The aim here is to find the number of layers that gives PtS2 (CdI2 type) a band gap of 0.330 eV, within 0.060 eV. All runs use LDA, in FLEUR MaX-R8.1. The geometry of each crystal was relaxed beforehand, using PBE+D3(BJ). The available runs are limited to 1, 2, 3 and 4 layers.

At 1 layer, the first run gives 1.723 eV. Too high a result at the end of the range leaves only one direction open. The first run gave such a result. The next run therefore uses 3 layers. It yields 0.491 eV. The last step went the right way, but not far enough. The next run is at 4 layers, further on. It gives 0.352 eV. This lies close enough to the target of 0.330 eV. The search stops after three runs.